Calculations with PBEsol, performed with VASP, are used to establish at which biaxial strain in the (001) plane the mean nearest-neighbour distance of VCrWO6 (P-42_1m) comes to 1.9410 Å within 0.0010 Å. The settings open to calculation are restricted to -1.2, 0, +1.2 and +2.4 %.

A first calculation is made at 0 %, giving 1.9311 Å.

Because the current result is too low and stretching a crystal usually moves its atoms apart, the search proceeds to +2.4 %. The value found there is 1.9504 Å.

A linear estimate from the last two runs places the target at about +1.2 %. The run is therefore made at +1.2 %, the nearest available setting, and yields 1.9417 Å.

Since this falls within the tolerance, the search is complete, three runs having been made.